Search for the biaxial strain in the (010) plane that sets the density of states near the Fermi level of Co5Ru3 (Pmm2)

The aim is to find the biaxial strain in the (010) plane at which Co5Ru3 (Pmm2) has a density of states near the Fermi level of 1.436 states/eV per atom, within 0.007 states/eV per atom. The density of states near the Fermi level is calculated with PBE in CP2K. The crystal structures were relaxed beforehand with LDA. Calculations are available only at -3, -1.5, 0, +1.5 and +3 %.

The search begins at +1.5 %, with a result of 1.530 states/eV per atom. This lies above the target, and the direction is not yet known. The second run, at -1.5 %, gives 1.439 states/eV per atom. This run is within the tolerance, and the search concludes after two runs.